The task was to find which of 12 crystals of space group C2/m had a minimum direct gap of 0.99 eV, within 0.20 eV. The minimum direct gap was calculated with HSE06@PBE in GPAW for one candidate at a time. The calculations started from crystal structures that had been relaxed with PBEsol.

For all candidates, the mean atomic mass was available in advance, as listed in the following table.

| candidate | mean atomic mass (u) |
|---|---|
| Lu2C2O7 | 44 |
| Mg2ZnCdSe4 | 68 |
| YAlN2 | 36 |
| CdPb5Se6 | 135 |
| Pb5Te2Se3 | 153 |
| Al2Ga2SnO8 | 34 |
| Rb2TeO3 | 58 |
| AlGaS3 | 39 |
| BaGeP2O8 | 33 |
| TaAlO4 | 45 |
| CaH2CClO3 | 17 |
| Mg2N2O7 | 17 |

The choice of the next candidate followed earlier results for crystals of space group C2/m, in which a higher mean atomic mass was mostly accompanied by a smaller minimum direct gap.

The search began with AlGaS3. Its minimum direct gap was calculated as 1.84 eV.

Since the value was too high, the next candidate had a higher mean atomic mass. This was Rb2TeO3, with a mean atomic mass of 58 u, and it gave 4.99 eV.

Rb2TeO3 did not follow the rule of thumb, and its result ended further from the target. The mean atomic mass therefore did not fully decide the outcome, and we carried on. Because the last result was too high, CdPb5Se6, with a higher mean atomic mass of 135 u, was calculated next and gave 1.07 eV.

With this result close enough to 0.99 eV, the search among the crystals was complete.